Using VASP with LAK, we calculate the density of states near the Fermi level of 11 crystals that contain ruthenium, one at a time, until one reaches 0.63 states/eV per atom within 0.03 states/eV per atom. The geometries used here come from earlier relaxations with r2SCAN. The mean atomic mass is already known for each candidate and is listed below.

| candidate | mean atomic mass (u) |
|---|---|
| TiAlRu2 (P4/mmm) | 69.2 |
| NiRu2Si6 (I4/mmm) | 47.7 |
| NiPd2RuSi4 (Pm) | 60.6 |
| Ta4Ru2N3 (C2/m) | 107.6 |
| Sr2TiRuO6 (P4/mmm) | 42.0 |
| TiRuWC (P-6m2) | 86.2 |
| CoRuMo2 (P3m1) | 88.0 |
| RuO2 (rutile) | 44.4 |
| AlRu3 (Immm) | 82.5 |
| KRu2BiO6 (Imm2) | 54.6 |
| PtRu4 (P-3m1) | 119.9 |

For crystals that contain ruthenium, earlier results suggest that the density of states near the Fermi level is mostly higher where the mean atomic mass is higher, and the search follows this trend.

We start with AlRu3, which gives 0.89 states/eV per atom. To bring the value down, the search moves to a lower mean atomic mass and takes KRu2BiO6 (54.6 u), which gives 0.29 states/eV per atom. A linear estimate from the last two points suggests a mean atomic mass near 70.4 u. Of those left, TiAlRu2, at 69.2 u, comes closest and yields 0.58 states/eV per atom. The search ends without a hit. Going by the results so far and the rule we followed, the mean atomic mass of the wanted crystal should lie between 69.2 u and 82.5 u. None of the untried candidates meets this. For reference, the nearest result was 0.58 states/eV per atom, for TiAlRu2.